Our aim is a crystal with a Young's modulus of 356.46 GPa, within 10.00 GPa, among 15 crystals that contain nitrogen. We calculate candidates one after the other with r2SCAN+D3(BJ) in the unnamed code. The table shows the formation energy of every candidate, taken from earlier calculations.

```
candidate	structure	formation energy (eV/atom)
Sr6GaN5	P6_3/mcm	-0.83
CuH12C4N20Cl2	P4nc	-0.06
YScGaN3	P3m1	-1.43
HgH4C3Br2N	P-1	-0.28
AlGaInN3	Cc	-0.83
Ca6GaN5	P6_3/mcm	-1.04
HgH4C3NCl2	P-1	-0.32
YSc2AlN4	I4/mmm	-1.84
TiNbCN	P4/mmm	-1.30
Sc4CN3	Pm-3m	-1.77
HgH4C3NF2	P-1	-0.52
NaScZn4N4	P2/m	-0.49
Sc4C3N	Pm-3m	-0.80
YSc2InN4	P2/m	-1.60
YScAlN3	P3m1	-1.77
```

The choice follows a trend from earlier results for crystals that contain nitrogen: where the formation energy is higher, the Young's modulus is mostly lower. The first candidate is HgH4C3NCl2, and its Young's modulus comes out at 15.71 GPa. To bring the value up, we take YSc2InN4, a crystal with a lower formation energy of −1.60 eV/atom. The result is 325.56 GPa. The result is too low, so we move to a crystal with a lower formation energy: Sc4CN3, with −1.77 eV/atom. It gives 354.02 GPa. With this result the crystal matches 356.46 GPa, and the search stops after three runs.